Finding the right biaxial strain in the (0001) plane for a chosen density in Co2NiSi6 (P-3m1)

The goal is a density of 5.111 g/cm³ for Co2NiSi6 (P-3m1), give or take 0.004 g/cm³. The question is what biaxial strain in the (0001) plane gets there. We use PET-OMAD-S calculations in UPET 0.3.1 to find out. Runs were possible at a fixed set of settings only. These were -1.5, -1, -0.5 and 0 %.

At -1.5 %, the calculation gives 5.142 g/cm³. The search tries -0.5 % next and gets 5.083 g/cm³. The reason for this choice is simple. The value was too high, and stretching a crystal usually lowers its density. A linear estimate puts the target at roughly -0.97 %. We try -1 %, the nearest setting, and get 5.113 g/cm³. The value is within the tolerance. No further runs are needed.